**Finding the pressure that gives K2S (antifluorite) a target density**

Goal of this workflow: a density of 2.07 g/cm³ (within 0.02 g/cm³) for K2S (antifluorite), reached by adjusting the pressure. Each run is a PBEsol calculation in VASP. You can choose from 0, 1.5, 3 and 6 GPa. Other settings cannot be run.

At 0 GPa, the first calculation comes out at 1.85 g/cm³. We know that pressure raises the density. With the current value too low, the workflow steps to 1.5 GPa and obtains 1.97 g/cm³. Going by a straight line through the two latest results, the target should be at roughly 2.7 GPa. So we take 3 GPa, the nearest available, and obtain 2.08 g/cm³. That is close enough to 2.07 g/cm³, and the search ends after three runs.